## A target Young's modulus among crystals of space group Cm that contain oxygen

This search looks for a Young's modulus of 145.42 GPa, within 2.00 GPa, among 10 crystals of space group Cm that contain oxygen. Each candidate is calculated in turn with SevenNet-0 in SevenNet.

Previous calculations provide the formation energy for all candidates. The table below collects them.

| candidate | formation energy (eV/atom) |
|---|---|
| CaMg2CdO4 | -2.2389 |
| MgZn2Cd3O6 | -1.4455 |
| ZrHfGe2O8 | -2.5137 |
| MgZn4CdO6 | -1.5846 |
| Lu2AlGaO6 | -2.9538 |
| Mg2In2CdSiO8 | -2.0422 |
| In2Cd3GeO8 | -1.3604 |
| Zn3CdO4 | -1.3351 |
| MgZnCdO3 | -1.7108 |
| LaScTa2O8 | -3.1980 |

The choice of candidates follows a trend in earlier results for crystals of space group Cm that contain oxygen. There, a higher formation energy mostly comes with a lower Young's modulus.

Zn3CdO4 is calculated first. The result is 88.08 GPa. The result undershoots. A lower formation energy should help, so we take Lu2AlGaO6 (-2.9538 eV/atom). It returns 145.60 GPa. The search is complete after two runs, as this crystal meets the target within the tolerance.